## Tuning the band gap of GaBO3 (R-3c) through the strain along [0001] under uniaxial stress

At which strain along [0001] under uniaxial stress does GaBO3 (R-3c) reach a band gap of 6.14 eV, within 0.01 eV? This is answered with HSE06@PBE calculations in GPAW. The geometries used here come from an earlier relaxation with PBEsol. Only the settings -1.6, -0.8, 0, +0.8 and +1.6 % are available for calculation.

Starting at +1.6 %, the result is 5.91 eV. A value that is too low at the end of the range leaves only one direction open. This was the case for the first run. The next run used +0.8 %. The calculation gave 5.98 eV.

A linear estimate from the last two runs places the target near -1.03 %. The run at -0.8 %, the nearest available setting, gives 6.10 eV. A straight line through the last two runs reaches the target at about -1.33 %. The nearest available setting is -1.6 %, which gives 6.14 eV. This is within the tolerance. The search is complete.